Can one of 13 crystals of space group R-3 reach a density of 3.7 g/cm³? A match within 0.2 g/cm³ counts. We test candidates one after another with PBE+D3(BJ), run in VASP. We already know the mean atomic mass of all candidates. Here it is.

| candidate | mean atomic mass (u) |
|---|---|
| TiCl3 | 38.55 |
| AsHS3 | 34.42 |
| AsI3 | 113.91 |
| SbI3 | 125.62 |
| BiSbI6 | 136.52 |
| Hf2TiSe6 | 97.63 |
| Pt2SnSe6 | 109.19 |
| ScCl3 | 37.83 |
| CsBrF6 | 40.85 |
| MgSbSe3 | 76.60 |
| CrSiTe3 | 92.58 |
| VCl3 | 39.32 |
| BeSbSe3 | 73.54 |

Earlier results give a useful hint, at least for crystals of space group R-3. The mean atomic masses and densities mostly move together. So a candidate with a higher mean atomic mass likely has a higher density.

We start with BeSbSe3. The result is 5.5 g/cm³. That is too high. So the next crystal should have a lower mean atomic mass. We pick AsHS3, with 34.42 u. It gives 3.5 g/cm³. That is close enough to 3.7 g/cm³. The search among the crystals ends here.